**Finding the share of Al replaced by Ga that gives Al2Ru (Fddd) a chosen lattice parameter c**

At what share of Al replaced by Ga does the lattice parameter c of Al2Ru (Fddd) reach 8.702 Å, to within 0.004 Å? We answer this with calculations using PET-OMat-S+D3(BJ) in UPET. The choice is restricted to 0, 25, 50, 75 and 100 %, since these are the only settings at which a run can be made.

At 0 %, the starting point, the result is 8.783 Å. Starting at an end of the range gave a value that was too high. That leaves a single direction to search in, and the next choice is 50 %. It yields 8.756 Å. The last step went the right way but not far enough, so we go on to 75 %. This gives 8.730 Å. Since we are closer but not yet there, the next run goes further, to 100 %. It gives 8.700 Å. This is within the tolerance, and the search ends here after four runs.